We seek, among 10 crystals that contain nickel, a crystal with a transverse speed of sound of 2.705 km/s. A deviation of 0.020 km/s is accepted. Each candidate is calculated separately with MEAM, using LAMMPS. The mean nearest-neighbour distance of each candidate is known from earlier calculations. The values are listed below.

| candidate | structure | mean nearest-neighbour distance (Å) |
|---|---|---|
| NiCu | P4/mmm | 2.52 |
| MnCoNi6 | P4/mmm | 2.50 |
| Mn3Co2Ni7 | P2/m | 2.50 |
| Ni5Pd | P2/m | 2.51 |
| FeCoNi2 | P4mm | 2.47 |
| Ni5Pd | C2/m | 2.50 |
| Fe3CoNi8 | C2/m | 2.51 |
| FeCo2Ni2 | I4/mmm | 2.49 |
| Ni2Pd | I4/mmm | 2.54 |
| Ni2Pd | P-3m1 | 2.55 |

Earlier results for crystals that contain nickel show a pattern. Those with a larger mean nearest-neighbour distance mostly have a lower transverse speed of sound. This guides the choice of candidates.

First, FeCo2Ni2 is calculated. Its transverse speed of sound is 3.140 km/s.

The value is too high. A larger mean nearest-neighbour distance is called for, so Ni2Pd (I4/mmm) comes next (2.54 Å). The result is 2.713 km/s.

With this result the target is met. The search ends here.